One at a time, candidates from 12 crystals with the zinc-blende structure are calculated with AM05 in Elk 10.4.9, until one shows a band gap of 1.23 eV within 0.09 eV. The geometries come from an earlier relaxation with PBE.

Already available for all candidates is the mean atomic mass, listed here:

```
candidate	mean atomic mass (u)
SiC	20.05
SiSn	73.40
GeSn	95.67
BP	20.89
SiGe	50.36
FeN	34.93
BeS	20.54
MgTe	75.95
NiSb	90.23
CdS	72.23
BSb	66.28
InP	72.90
```

For crystals with the zinc-blende structure, earlier results suggest that the band gap is mostly smaller where the mean atomic mass is higher. The choice of candidates follows this trend.

1. The search starts with InP, whose band gap comes out as 0.43 eV.
2. The result is below the target. The next candidate, SiGe, has a lower mean atomic mass of 50.36 u and gives 0.59 eV.
3. To bring the value up, a crystal with a lower mean atomic mass is chosen: FeN, at 34.93 u. It gives 0.00 eV.
4. The result for FeN does not follow the rule of thumb and lies further from the target. Other factors besides the mean atomic mass play a part, and the search goes on. Since the value is too low, the search turns to a lower mean atomic mass, choosing SiC (20.05 u). It gives 1.27 eV.

The search ends with SiC, whose value of 1.27 eV is close enough to 1.23 eV, after four runs.